This search looks for the pressure that brings the density of RhO2 (rutile) to 7.34 g/cm³, within 0.01 g/cm³, using PBEsol in the unnamed plane-wave code. The settings open to us are limited to 0, 1.5, 3 and 6 GPa.

A first calculation at 0 GPa yields 7.30 g/cm³.

Pressure raises the density. With the current value too low, that points to 1.5 GPa, which gives 7.34 g/cm³. This is within the tolerance, so the search ends.